On the choice of shear strain between [0001] and [11-20] that gives NbN (WC type) a desired mean nearest-neighbour distance

This section follows a search for the shear strain between [0001] and [11-20] that gives NbN (WC type) a mean nearest-neighbour distance of 2.233 Å, within 0.002 Å, the mean nearest-neighbour distance being calculated with CHGNet 0.3.0 in the chgnet package. At our disposal are runs at the settings 0, +1.5, +3 and +4.5 % and at no others, and it is within this set that the answer has to be found.

A first calculation at 0 % yields 2.247 Å. The search began at an end of the available settings, where the result proved too high. With every remaining option on the opposite side, the natural next step was +3 %, and it produced 2.219 Å. On a linear estimate based on the last two runs the target lies at roughly +1.5 %. Of the settings available, +1.5 % comes closest, and there the result is 2.232 Å. That is close enough to 2.233 Å, so no further run is needed.